**Which biaxial strain in the (001) plane gives SiO2 (Ima2) the right minimum direct gap**

At which biaxial strain in the (001) plane does SiO2 (Ima2) reach a minimum direct gap of 5.92 eV, within 0.01 eV? We answer that by running PBEsol calculations in Quantum ESPRESSO 7.5. Keep in mind that the choices are -1, 0, +1 and +2 %. We can't do a run at any other setting.

Starting at 0 %, we get 5.96 eV. The value is above the target, but one run doesn't tell us which way to move. At +1 % we get 5.90 eV. So the search ends without a match. The settings 0 % and +1 % sit next to each other and bracket 5.92 eV, yet both miss the tolerance. The best we have is +1 % with 5.90 eV, and interpolating linearly puts the target at roughly +0.7 %.